# How the biaxial strain in the (001) plane sets the band gap of HgI (I4/mmm)

We look for the biaxial strain in the (001) plane that brings the band gap of HgI (I4/mmm) to 1.379 eV, with a tolerance of 0.020 eV. The calculations use r2SCAN+D3(BJ) as implemented in VASP 6.6.1. Runs can be carried out at -3, -2, -1 and 0 % but not in between or beyond these settings.

At 0 %, the starting point, the result is 1.758 eV.

With the first run already at an end of the range and its value too high, there was just one direction left to go. Moving that way to −1 % gave 1.641 eV.

A linear estimate from the last two results puts the target near −3.2 %. We therefore run at −3 %, the closest available setting, and obtain 1.387 eV.

Since this lies within the tolerance, no further runs are needed.